At which share of La replaced by Y does the mean nearest-neighbour distance of LaS (rock salt) reach 2.91 Å, within 0.01 Å? PET-OMAD-S calculations in UPET answer this. Runs are possible at 0, 25, 50, 75 and 100 %, and at no other setting.

We begin with 100 %. The result is 2.73 Å.

Since the first run sits at the end of the range and falls short, the next step goes the only way left. We try 50 % and obtain 2.82 Å.

We continue in the same direction to 25 % and get 2.86 Å.

That moves toward the target but falls short, so the next run is at 0 %, which yields 2.91 Å.

The result meets the target 2.91 Å within the tolerance, and we stop here after four runs.